**Screening of films that contain aluminium for a target band gap**

This section searches 14 films that contain aluminium for a band gap of 2.10 eV within 0.10 eV, calculating one candidate at a time with r2SCAN in the unnamed plane-wave code. For each candidate, the table below gives the mean nearest-neighbour distance obtained in previous calculations.

| candidate | crystal structure | film | mean nearest-neighbour distance (Å) |
|---|---|---|---|
| AlCoAg(110) | I4mm | 12.2 Å | 2.459 |
| GaAlSb2(110) | I-42d | 17.4 Å | 2.652 |
| AlGaAsN(11-20) | P3m1 | 5.3 Å | 2.009 |
| Al2GaInN4(100) | I-4 | 4.5 Å | 1.805 |
| AlFe4Si2(001) | – | 10 Å, Si at the surface | 2.433 |
| AlGaO3(010) | Cc | 11.2 Å | 1.728 |
| Al3Cu2(11-20) | P-3m1 | 6.1 Å | 2.478 |
| Al2S3(10-10) | R-3c | 7.0 Å | 2.246 |
| Li3AlGa2Se3S3(010) | Cm | 5.5 Å | 2.354 |
| Al4Ni5Cu(110) | P4/mmm | 6.1 Å | 2.404 |
| YAlInN3(11-20) | P3m1 | 6.5 Å | 2.033 |
| Al4In8Cu3Ag3(100) | – | 10 Å, Al at the surface | 2.645 |
| Al2CoRu(110) | P4/mmm | 10.3 Å | 2.473 |
| MgAlInO4(11-20) | R3m | 8.3 Å | 1.908 |

In earlier results for films that contain aluminium, the mean nearest-neighbour distance and the band gap mostly move in opposite directions, a larger mean nearest-neighbour distance corresponding to a smaller band gap. This trend directs the search. Starting with Al4In8Cu3Ag3(100), one obtains 0.00 eV. Since the value is too low, the search moves to a smaller mean nearest-neighbour distance and takes Al2S3(10-10) (2.246 Å), which yields 3.04 eV. By a linear estimate, the target corresponds to a mean nearest-neighbour distance of about 2.369 Å. The candidate nearest to this, Li3AlGa2Se3S3(010) at 2.354 Å, yields 2.04 eV. This crystal is therefore the one sought, and the search ends.